Using GPAW 26.7.0 with PBE+D3(BJ), 8 crystals that contain phosphorus are screened one at a time for a band gap of 1.059 eV, within 0.060 eV. Structures used here had been relaxed beforehand with PBEsol. The mean atomic mass of every candidate is already known and is listed below.

| candidate | mean atomic mass (u) |
|---|---|
| AlIn2AsP2 (Imm2) | 65.58 |
| GaInSbP (Pmm2) | 84.32 |
| Li4Zn4AsP3 (P-43m) | 38.09 |
| In5As2P3 (Cm) | 81.69 |
| GaSb2P3 (Imm2) | 67.69 |
| In3AsP2 (Imm2) | 80.22 |
| Ga3AsP2 (Imm2) | 57.67 |
| Al3AsP2 (Imm2) | 36.30 |

Within crystals that contain phosphorus, the mean atomic mass and the band gap have tended to move in opposite directions: those with a higher mean atomic mass mostly have a smaller band gap. This informs the choice.

Starting with Ga3AsP2 gives a band gap of 1.433 eV. Too high. Moving to a higher mean atomic mass, the next candidate is GaSb2P3 (67.69 u), which gives 0.000 eV. The next choice follows a straight line through the last two results, which reaches the target at a mean atomic mass near 60.29 u. Nearest remaining is AlIn2AsP2 (65.58 u), with 1.073 eV. The crystal meets the requirement, so no further candidates are checked. Total: three runs.